# The biaxial strain in the (001) plane at which Ga3In5Se5S3 (Pm) reaches a chosen band gap

The aim of this search is to find the biaxial strain in the (001) plane at which the band gap of Ga3In5Se5S3 (Pm) reaches 0.51 eV, within 0.03 eV. The question is answered with r2SCAN+D3(BJ) calculations in GPAW 26.7.0. Runs can be carried out only at 0, +1, +2 and +3 %, so the answer has to be found among these settings.

At +2 %, the first run gives a value of 0.71 eV. This is too high, and a single run does not show which way the setting should move, so a second run is made at 0 %. It gives 1.08 eV. By a linear estimate from the two most recent runs, the target lies at about +3.1 %. The calculation at the nearest available setting, +3 %, gives 0.53 eV. This result lies close enough to the target, so no further runs are needed.

The following table gathers the runs described above and gives them in the order in which they were done.

```
strain (%)  band gap (eV)
2                    0.71
0                    1.08
3                    0.53
```